For AlGaIn2S5O (Cm), we vary the strain along [010] under uniaxial stress until the volume per atom matches 19.04 Å³ within 0.02 Å³. All runs use r2SCAN in VASP 6.6.1. The available settings are limited to -3.6, -2.4, -1.2 and 0 %.

We start at 0 % and obtain 19.28 Å³. So far the result is too high. From physics, stretching a crystal usually gives it more volume. This points to −1.2 %, and the run gives 19.16 Å³. The last two runs define a straight line that meets the target at about −2.4 %. We therefore calculate at −2.4 %, the nearest option, which gives 19.03 Å³. This satisfies the tolerance, and the search concludes.